The question is which of 13 sheets that contain molybdenum has an effective electron mass of 0.500 mₑ, within 0.007 mₑ. The effective electron mass is calculated with GLLB-SC in GPAW 26.7.0, one candidate at a time. The crystal structures were relaxed beforehand with r2SCAN, not with the method used for these values. Here are the band gaps of the candidates, taken from calculations done before:

```
candidate   band gap (eV)
WMoTeSe3            1.889
Mo2TeSe3            1.833
W3MoSe6S2           2.066
WMoTe2Se2           1.766
W3MoSe2S6           2.236
W3MoTe2Se6          1.838
MoSeS               2.072
Mo2SeS3             2.174
Mo4Te3Se4S          1.780
Mo4TeSe4S3          1.959
WMo3Se2S6           2.170
Mo2TeSe2S           1.875
WMoSe2S2            2.130
```

Earlier results for sheets that contain molybdenum show that those with a larger band gap mostly have a smaller effective electron mass. That is a useful guide when choosing the next candidate.

First up is Mo4Te3Se4S, with an effective electron mass of 0.588 mₑ.

That is too high, so the next candidate should have a larger band gap: Mo4TeSe4S3, with 1.959 eV. It gives 0.503 mₑ.

So this crystal is the one, found after two runs.